Electron affinity of GeSe (single layer) as a function of biaxial strain in its plane

Calculations with PBE in PySCF are used to find the biaxial strain in its plane at which GeSe (single layer) has an electron affinity of 3.687 eV, within 0.007 eV. The geometries used here were obtained from an earlier relaxation with PBEsol. No settings other than -0.8, 0, +0.8 and +1.6 % can be used for runs.

The first run, at 0 %, gives 3.566 eV.

The value lies below the target. To establish the direction, a further run is made at +0.8 %, which gives 3.628 eV.

A straight line through the last two runs reaches the target at about +1.56 %. The nearest available setting, +1.6 %, gives 3.686 eV.

This is within the tolerance, and the search ends after three runs.